**Controlling the electron affinity of Mg2SnS3 (P-3m1) with the thickness of a film with (10-10) faces: a worked exercise**

Problem: at which thickness of a film with (10-10) faces does the electron affinity of Mg2SnS3 (P-3m1) reach 3.015 eV, within 0.030 eV? We answer this with calculations using r2SCAN+D3(BJ) in the unnamed plane-wave code. The calculations are limited to the settings 6.6, 9.8, 13.1 and 16.4 Å.

Start with a run at 6.6 Å. This gives 3.445 eV. The first setting lies at the end of the range. Its value is too high. So the search continues on the one side that is left, with 13.1 Å. This gives 2.937 eV. The results at 6.6 Å and 13.1 Å bracket the target. The next run is at 9.8 Å, between the two. This gives 3.034 eV. This lies within the tolerance, so we are done.